Finding the biaxial strain in the (0001) plane for a target mean nearest-neighbour distance in GaIn3TeSe3 (P3m1)

The workflow varies the biaxial strain in the (0001) plane for GaIn3TeSe3 (P3m1). It stops when the calculated mean nearest-neighbour distance is within 0.0020 Å of 2.6718 Å. All runs use PBE+D3(BJ) in GPAW 26.7.0. Only the settings -2.4, -1.2, 0, +1.2 and +2.4 % are available for runs.

The search starts at 0 %. The result is 2.6524 Å.

The current value is too low. It is known that stretching a crystal usually moves its atoms apart. The search therefore moves to +2.4 %, which gives 2.6728 Å. The result matches the target of 2.6718 Å within the tolerance. No further runs are needed.